For AlBN2 (R3m), we want the strain along [0001] under uniaxial stress at which its mean nearest-neighbour distance equals 1.645 Å within 0.001 Å. Runs with PBEsol in VASP settle this. Only the settings -1, -0.5, 0, +0.5 and +1 % were available for the calculations.

We start at 0 %, which gives 1.642 Å. The value so far is too low. Since stretching a crystal usually moves its atoms apart, the next setting should lie on the side that corrects this, so we try +1 %, which gives 1.647 Å. Going by a straight line through the last two runs, the target lies at about +0.60 %. So the next run is at +0.5 %, the nearest possible setting, which gives 1.645 Å. The result is within the tolerance, so the search is complete after three runs in total.